The aim is a mean nearest-neighbour distance of 2.073 Å for NaTaO3 (Pnma), within 0.001 Å, and the strain along [001] under uniaxial stress needed for it is determined by calculation (PBE, VASP). For this question, results can be obtained at -2, -1, 0, +1 and +2 % only.

A first run was made at +1 %, giving 2.092 Å. With the value so far being too high, the search is moved towards -1 %, because stretching a crystal usually moves its atoms apart. This run gives 2.080 Å. According to a straight line through the last two points, the target lies at about -2.2 %. A run at the nearest setting, -2 %, yielded 2.073 Å. As the target is reached within the tolerance, the search is stopped. Three runs were made in all.